### Searching films with (110) faces for a given ionisation energy

Among 10 films with (110) faces we look for a crystal whose ionisation energy is 3.380 eV to within 0.100 eV. Each candidate is calculated separately with revPBE, using SIESTA 5.4.2. The structures used here come from an earlier relaxation with PBE.

For each candidate, the table lists the band gap obtained in earlier calculations.

```
candidate      crystal structure                     film  band gap (eV)
LaSO(110)                   Cmce                    8.2 Å            2.0
TaBiO4(110)             I4_1/amd                    8.0 Å            3.0
K3Ag2Cl5(110)                  –  11 Å, Ag at the surface            2.5
K3Na2Cl5(110)                  –  11 Å, Na at the surface            4.2
Sc4InN5(110)              I4/mmm                    4.6 Å            1.1
Pb2SeS(110)               P4/mmm                    6.1 Å            1.6
SiC(110)             zinc blende         10.8 Å, H-capped            1.9
KCl(110)                       –   11 Å, K at the surface            4.7
TiSiO4(110)               I4_1md                    6.6 Å            2.0
Ca3BN3(110)               P4/mmm                   10.1 Å            1.1
```

Earlier results for films with (110) faces show that those with a larger band gap mostly have a higher ionisation energy. This guides the choice of candidates.

The calculation for SiC(110), the first candidate, gives an ionisation energy of 5.036 eV.

Since the value exceeds the target, we turn to a crystal with a smaller band gap, Sc4InN5(110) (1.1 eV). Its result is 3.416 eV.

This crystal is the one sought, and the search ends.